# Which of the crystals of space group Cm reaches a target minimum direct gap

Among 9 crystals of space group Cm, we look for one with a minimum direct gap of 0.865 eV, within 0.100 eV, calculating each candidate separately with r2SCAN in GPAW 26.7.0. Below, the formation energy of each candidate is given as found in earlier calculations.

| candidate | formation energy (eV/atom) |
|---|---|
| Si2Ge2Sn | 0.0719 |
| Ga5InSb5As | -0.2548 |
| Si2Sn3 | 0.1086 |
| Zr3Hf3N4O6 | -2.9453 |
| ZnCd6Te6Se | -0.5854 |
| Ge3Sn2Se4S | -0.2466 |
| AlGa4InSb6 | -0.2401 |
| Mg4TeSeS2 | -1.4320 |
| In4BP5 | -0.2237 |

Earlier results indicate that, for crystals of space group Cm, the minimum direct gap is mostly smaller where the formation energy is higher. The choice of candidates follows this pattern.

For Si2Sn3, the first candidate, the calculated minimum direct gap is 0.523 eV.

The result lies below the target. The next candidate therefore has a lower formation energy: In4BP5, at -0.2237 eV/atom, which gives 0.841 eV.

This is the crystal that was sought, and no further candidates need to be checked.